I looked for a crystal among 15 crystals that contain arsenic with a lattice thermal conductivity at 300 K of 31.7 W/(m K), give or take 2.0 W/(m K). Each candidate was calculated in turn with PET-OMAD-S in UPET.

Earlier calculations already give the Debye temperature for all candidates. Here they are:

<table>
<tr><th>candidate</th><th>structure</th><th>elastic Debye temperature (K)</th></tr>
<tr><td>Al3As2P</td><td>I-4m2</td><td>398.6</td></tr>
<tr><td>CaCd2As2</td><td>P-3m1</td><td>259.8</td></tr>
<tr><td>AlBAs2</td><td>P-4m2</td><td>440.0</td></tr>
<tr><td>Al5SbAs4</td><td>Imm2</td><td>343.2</td></tr>
<tr><td>Ga4SbAsP2</td><td>I-42m</td><td>330.0</td></tr>
<tr><td>AlIn3As4</td><td>P3m1</td><td>249.2</td></tr>
<tr><td>CaZn2As2</td><td>P-3m1</td><td>315.2</td></tr>
<tr><td>AlGa3Bi2As2</td><td>Cmm2</td><td>221.2</td></tr>
<tr><td>AlIn2As3</td><td>Imm2</td><td>258.4</td></tr>
<tr><td>Ga3In2As2P3</td><td>R3m</td><td>305.4</td></tr>
<tr><td>AlIn4As5</td><td>R3m</td><td>245.9</td></tr>
<tr><td>In2CuAsTe2</td><td>I-4m2</td><td>200.1</td></tr>
<tr><td>Al3Sb2As</td><td>P3m1</td><td>296.0</td></tr>
<tr><td>AlAs</td><td>zinc blende</td><td>367.3</td></tr>
<tr><td>Al5Sb3As2</td><td>Imm2</td><td>307.2</td></tr>
</table>

In earlier results for crystals that contain arsenic, the lattice thermal conductivity at 300 K is mostly higher when the Debye temperature is higher. This trend guides the choice.

For AlIn2As3, the first one I calculated, the lattice thermal conductivity at 300 K is 13.0 W/(m K). Since the result is below the target, I picked CaZn2As2, with a higher Debye temperature of 315.2 K. Its result is 4.0 W/(m K). CaZn2As2 broke the rule of thumb, moving away from the target, so Debye temperature is only a rough guide. The search continued. To bring the value up I chose Al3As2P, with a higher Debye temperature (398.6 K). It gives 41.0 W/(m K). From a linear estimate over the last two runs, the Debye temperature should be about 377.6 K. The closest remaining candidate is AlAs at 367.3 K, which gives 63.8 W/(m K). The result for AlAs moved away from the target, against the rule of thumb, so Debye temperature is not all that counts. I continued the search. Since the result is above the target, I picked Ga4SbAsP2, with a lower Debye temperature of 330.0 K. Its result is 23.0 W/(m K). The linear estimate from the last two points gives a Debye temperature of about 338.0 K. Of the remaining crystals, Al5SbAs4 comes closest at 343.2 K, with 32.6 W/(m K). That matches the target of 31.7 W/(m K) within the tolerance, so this crystal is the one, found after six runs.